# Target maximum atomic spin moment for Co2W (cubic Laves): scan of share of Co replaced by Ir

Which share of Co replaced by Ir gives Co2W (cubic Laves) a maximum atomic spin moment of 0.641 μB within 0.040 μB? Runs with PBEsol in VASP 6.6.1 answer this. The available settings are limited to 0, 25, 50 and 75 %.

Run 1 at 50 %: 0.829 μB. The value is too high, and the direction is not yet known. A second run at 0 % gives 0.157 μB. A straight line through the last two runs reaches the target at about 36 %. The nearest available setting, 25 %, gives 0.645 μB. That matches 0.641 μB within tolerance, and the search stops here, after three runs.